The question was at which pressure the volume per atom of Na2AsPH8O10 (Pm) comes to 9.9 Å³, within 0.1 Å³. I answered it by calculations with PBEsol in VASP 6.6.1. The calculations can only be carried out at 0, 3, 6 and 9 GPa, so the answer is limited to these settings.

At 6 GPa, the first calculation gave 8.7 Å³.

With the result too low, I relied on the fact that pressure lowers the volume per atom. That points towards 0 GPa, which gave 9.9 Å³.

As this is within the tolerance, no further runs were needed. The search took two runs in total.